**Finding the thickness of a film with (0001) faces that gives Ag (R-3m) the mean nearest-neighbour distance we want**

You wanted to know at which thickness of a film with (0001) faces Ag (R-3m) has a mean nearest-neighbour distance of 2.8659 Å, to within 0.0020 Å. I ran EAM in LAMMPS 22 Jul 2025 at several settings to find out. For the setting itself, the options are limited to 4.7, 7.1, 14.2 and 21.3 Å.

First I tried 14.2 Å and got 2.8745 Å. Since the value was too high and a single run gives no direction, I tried 21.3 Å next and got 2.8800 Å.

Wrong direction. Going to the other side, at 7.1 Å, gave 2.8669 Å. With that, the target of 2.8659 Å is met within the tolerance, and the search is done.